## Effect of biaxial strain in the (100) plane on the volume per atom of La2InNi2 (P4/mbm)

At what biaxial strain in the (100) plane does the volume per atom of La2InNi2 (P4/mbm) come to 21.74 Å³, within 0.03 Å³? Calculations with PBEsol in VASP 6.6.1 answer this. The computed data cover only the settings 0, +1.2, +2.4 and +3.6 %.

Initially, at 0 %, the value is 21.54 Å³.

It is known that stretching a crystal usually gives it more volume. As the value obtained so far is too low, +1.2 % is chosen next and yields 21.76 Å³.

This meets the target within the tolerance and concludes the search.

Interpolation between the runs places the exact value of 21.74 Å³ at about +1.09 %.